**Searching crystals that contain aluminium for a target band gap**

Out of 10 crystals that contain aluminium, we want one whose band gap comes to 3.9 eV, with a tolerance of 0.1 eV. The band gap is computed with PBE in VASP, one candidate after another. Earlier calculations give the mean nearest-neighbour distance for each of the candidates, as listed below.

| candidate | structure | mean nearest-neighbour distance (Å) |
|---|---|---|
| YAlGaN3 | Imm2 | 2.10 |
| LiAlO2 | P6_3/mmc | 1.81 |
| Al2FeCo | Heusler | 2.48 |
| AlGa3InSb5 | R3m | 2.71 |
| Al4GaIn3As2P6 | Cm | 2.44 |
| AlIn3Ag4Te8 | C2 | 2.77 |
| AlFeBi2O6 | Fm-3m | 2.06 |
| Zr2TaAlW4 | P4/mmm | 2.82 |
| ScAl2InN4 | P3m1 | 1.97 |
| AlCo2Ni | P-6m2 | 2.48 |

The choice is guided by what earlier results show for crystals that contain aluminium: where the mean nearest-neighbour distance is larger, the band gap is mostly smaller.

The first candidate is AlGa3InSb5, and its band gap comes out as 0.0 eV. Since the result is too low, the next candidate should have a smaller mean nearest-neighbour distance. We take LiAlO2 (1.81 Å) and get 3.9 eV. Its value is close enough to 3.9 eV, which makes it the crystal we wanted. The search took two runs.